Question: which of 9 sheets that contain tin has an effective hole mass of 0.52 mₑ, within 0.02 mₑ? The effective hole mass is calculated for one candidate at a time, with PBE+D3(BJ) in CP2K. Listed here: minimum direct gap for every candidate, taken from earlier calculations.

| candidate | form | minimum direct gap (eV) |
|---|---|---|
| Sn2SeS3 | 2 layers | 1.073 |
| SnSeS | 4 layers | 0.719 |
| GeSnS4 | single layer | 1.154 |
| MgSn5O6 | 2 layers | 1.761 |
| SnSe2 | 2 layers | 0.942 |
| ZnSn7O8 | single layer | 2.712 |
| GeSn3S8 | single layer | 1.226 |
| GeSn2Se6 | single layer | 0.354 |
| SnS2 | single layer | 1.797 |

For sheets that contain tin, earlier results link a larger minimum direct gap with a larger effective hole mass in most cases. Candidates are picked with this in mind. Starting with ZnSn7O8, the effective hole mass comes out at 4.89 mₑ. Since the value is too high, a crystal with a smaller minimum direct gap is chosen next. This is SnSeS, with 0.719 eV, and it gives 0.52 mₑ. Match found. The search ends with this crystal.